### Searching crystals with the cubic perovskite structure for a given minimum direct gap

Our goal is to find, among 12 crystals with the cubic perovskite structure, a crystal with a minimum direct gap of 3.506 eV, to within 0.200 eV. The minimum direct gap is calculated with WC in Elk, one candidate at a time. These calculations use structures that were relaxed with a different method, PBE. The mean atomic mass is known for each crystal on the list:

```
candidate  mean atomic mass (u)
CsPbF3                       79
KCaF3                        27
SrTiO3                       37
PbTiO3                       61
KZnF3                        32
SnPbO3                       75
KCdF3                        42
CsPbBr3                     116
KMgF3                        24
HfPbO3                       87
BaZrO3                       55
YAlO3                        33
```

Earlier results for crystals with the cubic perovskite structure show that those with a higher mean atomic mass mostly have a smaller minimum direct gap, and we use this to guide the choice.

Our first choice is CsPbBr3, and we get 1.676 eV.

This is below the target. The next crystal is HfPbO3, whose mean atomic mass of 87 u is lower. It gives 2.367 eV.

Linearly, the last two results point to a mean atomic mass near 39 u. The closest candidate still open is SrTiO3 at 37 u, which gives 2.144 eV.

SrTiO3 doesn't follow the rule of thumb, since its result lies further from the target. So there is more to it than the mean atomic mass. As the result falls short of the target, KMgF3, with a lower mean atomic mass of 24 u, is calculated next and gives 7.200 eV.

A straight line through the last two results puts the target at a mean atomic mass of about 33 u. Of the crystals left, YAlO3 comes closest with 33 u, and it gives 3.399 eV.

We can stop here. YAlO3 comes out at 3.399 eV, which is on target, after five runs.